# Which value of the strain along [010] under uniaxial stress brings MnFe2Ni7Pd2 (Pmm2) to the wanted volume per atom

I wanted to find the strain along [010] under uniaxial stress at which MnFe2Ni7Pd2 (Pmm2) has a volume per atom of 12.033 Å³ (tolerance 0.005 Å³), so I ran SevenNet with SevenNet-l3i5 at several settings. Runs are possible only at -1.6, -0.8, 0, +0.8 and +1.6 %.

The first calculation was at 0 %. It came out at 11.994 Å³. The value so far was too low. Since stretching a crystal usually gives it more volume, I knew which side to go to, and the next run at +0.8 % gave 12.018 Å³. The last two runs, joined by a straight line, point to about +1.30 %. I went with +1.6 %, the closest I could do, which gave 12.044 Å³. I ended without a setting that works. +0.8 % and +1.6 % are adjacent settings whose results bracket 12.033 Å³, yet both miss the tolerance. +1.6 % comes closest at 12.044 Å³, and interpolating linearly puts the target near +1.26 %.